Target: a lattice parameter c of 9.699 Å for ZrTi3O8 (Pm), give or take 0.020 Å. The setting to find is the share of Ti replaced by Hf. Calculations are done with PBE in CP2K 2026.2. The available settings are 0, 33.3, 66.7 and 100 %. There are no runs at any other setting.

The first calculation, at 0 %, yields 9.262 Å.

We started at one end of the settings and landed too low. So the search continues on the only side left, with 66.7 %, giving 9.491 Å.

That moved toward the target without reaching it. The next run, further on at 100 %, gives 9.688 Å.

Inside the tolerance. The search finishes after three runs.